Target band gap within crystals of three elements

Target: a band gap of 2.471 eV, within 0.100 eV, among 12 crystals of three elements. Calculations run one candidate at a time, with PBEsol in VASP. Formation energy of each candidate, from earlier calculations:

| candidate | formation energy (eV/atom) |
|---|---|
| Zn3CdS4 (Pm) | -0.748 |
| Ba2Zr7O16 (R-3) | -3.468 |
| Al2Ga3P5 (R3m) | -0.472 |
| ZnPdO2 (R-3m) | -0.808 |
| WGeO5 (Pm) | -1.813 |
| GaAgAu2 (F-43m) | -0.053 |
| HfWS4 (P-4m2) | -0.675 |
| Al6GaSb7 (I-4m2) | -0.109 |
| HfNiSi4 (R-3m) | -0.428 |
| BaSrO4 (C2/m) | -1.924 |
| HfNbNi2 (P4/mmm) | -0.229 |
| SiSn3O8 (Pmmm) | -1.893 |

In crystals of three elements, formation energy is a useful guide, since earlier results mostly pair a higher formation energy with a smaller band gap.

A first calculation for Al2Ga3P5 gives 1.374 eV. To raise the result, the next crystal has a lower formation energy: WGeO5, at -1.813 eV/atom. Its calculation gives 0.934 eV. WGeO5 breaks the rule of thumb: its result lies further from the target. The formation energy does not settle everything, and the search continues. To raise the result, the next crystal has a lower formation energy: Ba2Zr7O16, at -3.468 eV/atom. Its calculation gives 3.770 eV. The value lies above the target. A higher formation energy is called for, and BaSrO4, at -1.924 eV/atom, gives 2.431 eV. Found after four runs: this crystal is within the tolerance of the target value.